At which pressure does the minimum direct gap of Al3Ga2P5 (I-4m2) reach 1.507 eV, within 0.006 eV? This is answered with PBE calculations in VASP 6.6.1. Runs are available only at 0, 1.5, 3, 4.5 and 6 GPa.

Starting at 0 GPa, the calculation gives 1.625 eV.

Run one sat at the edge of the available settings and came out too high. With one side left to search, 1.5 GPa is next. Result: 1.595 eV.

A straight line through the last two runs reaches the target at about 5.9 GPa. The nearest available setting, 6 GPa, gives 1.511 eV.

The target was 1.507 eV. This result is within tolerance, and the search stops here.